We look among 11 crystals with the wurtzite structure for one whose band gap equals 4.41 eV to within 0.10 eV. Each candidate in turn receives an HSEsol calculation in VASP 6.6.1. Before these calculations, we relax the crystal structures with r2SCAN. The following table lists the mean atomic mass of each candidate, which is known beforehand.

| candidate | mean atomic mass (u) |
|---|---|
| GaAs | 72 |
| ZnO | 41 |
| CdTe | 120 |
| BN | 12 |
| AlP | 29 |
| CdO | 64 |
| GaSb | 96 |
| BSb | 66 |
| SiC | 20 |
| GeC | 42 |
| CdS | 72 |

The choice of the next candidate follows a trend seen in earlier results for crystals with the wurtzite structure: a higher mean atomic mass mostly comes with a smaller band gap.

A first calculation, for BSb, returns 1.30 eV. Since the result falls short of the target, the next candidate has a lower mean atomic mass. We take BN (12 u) and find 6.41 eV. A linear estimate from the last two results places the target near a mean atomic mass of 33 u. We take AlP, the closest of those left at 29 u, and obtain 2.60 eV. A straight line through the last two results puts the target at a mean atomic mass of about 21 u. Among the remaining candidates, SiC comes nearest (20 u), and it gives 3.07 eV. This search does not reach its target of 4.41 eV. After four runs, the results and the guiding rule confine the mean atomic mass of the wanted crystal to values between 12 u and 20 u, a range that no untried candidate occupies. The value nearest to it is 3.07 eV, obtained for SiC.